The search covers 9 crystals of three elements. Target: a volume per atom of 35.10 Å³, within 0.70 Å³. Each candidate is calculated in turn, with PBEsol in SIESTA. Below, each candidate appears with its known mean atomic mass.

```
candidate     structure  mean atomic mass (u)
B5As4P              R3m                    38
TiNiSb     half-Heusler                    76
Sr4Sb2O          I4/mmm                    87
HgCdTe2             R3m                   142
CaIn2P2        P6_3/mmc                    66
HfTi3O8              Cm                    38
TiNbN2            P-3m1                    42
AlInP2           Pmc2_1                    51
AlCu2Ru           P-3m1                    64
```

Earlier results for crystals of three elements show a trend. Those with a higher mean atomic mass mostly have a larger volume per atom. This guides the choice.

The first candidate is Sr4Sb2O. Its volume per atom comes out at 29.74 Å³.

That is too low. The next candidate has a higher mean atomic mass: HgCdTe2, at 142 u. It gives 35.14 Å³.

The result matches 35.10 Å³. This crystal is the answer.